# Finding the pressure at which YAlO3 (cubic perovskite) reaches a target density

For YAlO3 (cubic perovskite), the pressure is varied until the density comes to 5.84 g/cm³, within 0.02 g/cm³. The calculations use SevenNet-0+D3(BJ) in SevenNet. Only the settings 0, 5, 10, 15 and 20 GPa are available for runs.

The first run, at 0 GPa, gives 5.41 g/cm³. The search moves to 10 GPa, because the value is too low and pressure raises the density. At 10 GPa the result is 5.65 g/cm³. The last two results, joined by a straight line, reach the target at about 17.9 GPa. At 20 GPa, the nearest available setting, the result is 5.85 g/cm³. This is within the tolerance, and the search ends after three runs.